**Which of the crystals that contain titanium has the wanted maximum atomic spin moment**

Task: among 8 crystals that contain titanium, identify one whose maximum atomic spin moment is 0.9 μB to within 0.1 μB. The maximum atomic spin moment is obtained with AM05 calculations in SIESTA 5.4.2, one crystal at a time. The crystal structures had previously been relaxed with PBEsol. From earlier calculations, the densities of states near the Fermi level of the candidates are as follows.

```
candidate            DOS within 0.2 eV of the Fermi level (states/eV per atom)
TiAu2 (I4/mmm)                                                           0.716
TiCoGe (P-62m)                                                           0.832
TiNbCo6 (P-6m2)                                                          1.265
Ti3Co2Cu2 (I4/mmm)                                                       0.868
TiCr2S4 (C2/m)                                                           0.528
Ti3Co3SiGe2 (P-62m)                                                      0.839
TiMnGa2 (Cmmm)                                                           0.659
Ti2V2Mn2FeCo (P4mm)                                                      0.682
```

Earlier results for crystals that contain titanium show that those with a higher density of states near the Fermi level mostly have a smaller maximum atomic spin moment. This guides the choice.

We begin with TiCoGe, which gives 0.0 μB. Too low. We therefore take TiMnGa2, whose density of states near the Fermi level is lower (0.659 states/eV per atom), and obtain 2.4 μB. From the last two results, a straight line places the target at about 0.767 states/eV per atom in density of states near the Fermi level. We take TiAu2 (0.716 states/eV per atom) and obtain 0.0 μB. The linear estimate for the density of states near the Fermi level is about 0.695 states/eV per atom. The nearest candidate left is Ti2V2Mn2FeCo (0.682 states/eV per atom), giving 0.2 μB. Conclusion: the search, which took four runs, did not turn up a suitable crystal. By the guiding rule and the values obtained, the density of states near the Fermi level ought to lie between 0.659 states/eV per atom and 0.682 states/eV per atom. No untried candidate is in that range. The result nearest to it came from Ti2V2Mn2FeCo, at 0.2 μB.